In this exercise I search 10 crystals of space group P3m1 that contain bismuth for an elastic constant C13 of 21.4 GPa, within 3.0 GPa, calculating one candidate at a time with SevenNet-l3i5 in SevenNet 0.13.0. Before starting, I list the mean nearest-neighbour distance of the candidates, which earlier calculations have already provided.

| candidate | mean nearest-neighbour distance (Å) |
|---|---|
| LuYBi2O6 | 2.3154 |
| AlInBiP | 2.5415 |
| InCoAu2Bi | 2.7635 |
| LaSc2BiO6 | 2.2134 |
| AlBBiAs | 2.3019 |
| LuScBi2O6 | 2.2659 |
| YScBi2O6 | 2.2808 |
| AlGaBi2 | 2.7850 |
| GaInBiAs | 2.7070 |
| BaCd2BiSb | 3.0882 |

To pick candidates, I rely on what earlier results show for crystals of space group P3m1 that contain bismuth: those with a larger mean nearest-neighbour distance mostly have a lower elastic constant C13.

For AlGaBi2, the first candidate, I get an elastic constant C13 of 28.0 GPa. Too high. The next candidate should have a larger mean nearest-neighbour distance, so I pick BaCd2BiSb (3.0882 Å), which gives 23.1 GPa. BaCd2BiSb meets the target with 23.1 GPa, after two runs.